**Search over strain along [0001] under uniaxial stress for a wanted uniaxial stress of TiS (NiAs type)**

The question was which strain along [0001] under uniaxial stress gave TiS (NiAs type) a uniaxial stress of 4.2 GPa, within 0.4 GPa. It was answered with calculations using PET-OMat-S in UPET. Only the settings -1.6, -0.8, +0.8 and +1.6 % were available for the runs.

A first calculation was made at -1.6 %. The result was -3.5 GPa. The current value was too low, and more stretching needs more tensile stress. Accordingly, -0.8 % was chosen as the next setting. Its run gave -1.8 GPa. A straight line through the last two runs reached the target at about +2.02 %. The nearest setting available was +1.6 %, which gave 4.0 GPa. This value was accepted as within the tolerance, which ended the search.